Search across 11 crystals of four elements. Target formation energy: -2.95 eV/atom ± 0.10 eV/atom. Each candidate is run with MACE-MPA-0 in MACE.

Earlier calculations supply mean nearest-neighbour distance for all candidates, listed below.

| candidate | structure | mean nearest-neighbour distance (Å) |
|---|---|---|
| YSc4InN6 | P4mm | 2.2428 |
| ZrSi4Ge4C | Imm2 | 2.2765 |
| Sr2ZrPbO6 | P4/mmm | 2.2771 |
| La2ScAlO6 | R-3 | 2.0425 |
| CaMg9FeCo | P-6m2 | 2.7885 |
| KHf2BiO6 | C2/m | 2.0996 |
| BaSr2Sn3O9 | P4/mmm | 2.2306 |
| Ba2TiRuO6 | Pmm2 | 2.1498 |
| HfGeSn2O8 | Pmmm | 2.0246 |
| KLaRu2O6 | Amm2 | 2.1261 |
| HfTi2GeO8 | P2 | 1.9392 |

Guide for the selection: in earlier results for crystals of four elements, mean nearest-neighbour distances and formation energies mostly rise together.

Starting point KLaRu2O6, result -1.80 eV/atom. This is too high, so a crystal with a smaller mean nearest-neighbour distance comes next: HfTi2GeO8, whose mean nearest-neighbour distance is 1.9392 Å. It gives -2.95 eV/atom. The result is close enough to -2.95 eV/atom, so this crystal is the one. Search finished.